The task is to determine the pressure at which the density of Rb3SbBr6 (Fm-3m) reaches 3.735 g/cm³, within 0.050 g/cm³. This is addressed by calculations with SevenNet-l3i5 in SevenNet 0.13.0. Only the following settings can be evaluated: 0, 1.5, 3 and 6 GPa.

An initial run is made at 0 GPa and gives 3.186 g/cm³. The value so far is too low. Since pressure raises the density, the next run uses 3 GPa, which gives 3.741 g/cm³.

The result is close enough to the target, and the search stops after two runs. An interpolation between the runs places the exact value of 3.735 g/cm³ at approximately 2.97 GPa.